Question: which of 11 crystals of space group P-42_1m has a shear modulus of 45.7 GPa, within 1.0 GPa? The shear modulus is calculated with MACE-MPA-0 in MACE, one candidate at a time.

The table lists the mean nearest-neighbour distance of each candidate. The values come from earlier calculations.

| candidate | mean nearest-neighbour distance (Å) |
|---|---|
| SiGeO4 | 1.800 |
| MgAs2O6 | 1.813 |
| TaVO4 | 1.984 |
| La2Si3N4O3 | 1.823 |
| TiNbO4 | 2.012 |
| Lu2Si3N4O3 | 1.785 |
| HfGeO4 | 1.945 |
| MgSb2O6 | 1.960 |
| TiRuO4 | 1.969 |
| MgBi2O6 | 2.116 |
| TaNbO4 | 2.008 |

The choice rests on earlier results for crystals of space group P-42_1m. In these, the shear modulus mostly falls as the mean nearest-neighbour distance rises.

Start with TiRuO4. Result: 66.8 GPa. Since the result is too high, the next candidate has a larger mean nearest-neighbour distance. This is TiNbO4, with 2.012 Å. Its result: 74.0 GPa. The result for TiNbO4 moved away from the target. This goes against the rule of thumb. So the mean nearest-neighbour distance is not all that counts. The search goes on. Since the result is too high, the next candidate has a larger mean nearest-neighbour distance. This is MgBi2O6, with 2.116 Å. Its result: 45.1 GPa. The result is within the tolerance. The search ends with this crystal.